The search concerned 14 crystals of space group P-43m. An electronic permittivity of 7.16, with a tolerance of 0.30, was to be found, and the candidates were calculated one at a time at the PBE level with the unnamed plane-wave code.

The table below gives the minimum direct gap of each candidate, as obtained in earlier calculations.

```
candidate  minimum direct gap (eV)
Na3CuI4                       2.14
GaAl3N4                       3.30
NbCu3Se4                      1.80
TaCu3S4                       2.33
Na3CuBr4                      1.73
Na3CuCl4                      1.81
NbCu3S4                       2.07
NbAg3Se4                      1.72
Al3BN4                        3.37
Mg3ZnSe4                      2.08
Y3ZnTlP4                      1.83
Al3BP4                        1.32
VCu3S4                        1.33
SiSn3C4                       1.67
```

Earlier results for crystals of space group P-43m show that those with a larger minimum direct gap mostly have a lower electronic permittivity. This is used to guide the choice of candidates.

Na3CuCl4 was calculated first, yielding an electronic permittivity of 2.52.

A result below the target was obtained, so Al3BP4 was selected, having a smaller minimum direct gap of 1.32 eV. The calculation gave 9.25.

A linear estimate from the last two results indicated a minimum direct gap of about 1.47 eV. The nearest remaining candidate, VCu3S4 (1.33 eV), yielded 7.14.

This crystal is therefore the one that was sought, and the search is ended.